The aim is to find the share of Mg replaced by Cd at which the density of MgCN2 (R-3m) reaches 2.461 g/cm³, within 0.100 g/cm³. Calculations with PET-MAD-S 1.6 in UPET answer this. The calculations are available only at the following settings: 0, 33.3, 66.7 and 100 %.

Starting at 100 %, the calculation returns 4.799 g/cm³. The first run was made at an extreme setting. Its result was too high. This left only the settings on one side as candidates. The next choice was 33.3 %, which gave 3.344 g/cm³. The result moved toward the target without reaching it. A run further along, at 0 %, gives 2.453 g/cm³. The result meets the target of 2.461 g/cm³ within the tolerance. No further run is needed, and the search ends after three runs.